Using GPAW 26.7.0 and LDA, we look for the number of layers at which the calculated band gap of InS (R-3m) equals 0.92 eV, allowing a deviation of 0.03 eV. The structures entering these calculations come from an earlier relaxation with HSE06+D3. You are limited to the settings 1, 2, 3 and 4 layers, and no runs can be made at values in between.

A first run at 2 layers gives a value of 1.18 eV. The value lies above the target. Since one run does not show the direction, we try 1 layer next, which gives 1.57 eV.

The direction was wrong, so we move to the other side, to 3 layers. The result is 1.01 eV. Since the last step helped but fell short, we take a further step to 4 layers. The result is 0.91 eV. This lies within the tolerance of the target, so the search ends here.

For reference, all of these runs are collected in the following table in the order they were made.

```
layers,band gap (eV)
2,1.18
1,1.57
3,1.01
4,0.91
```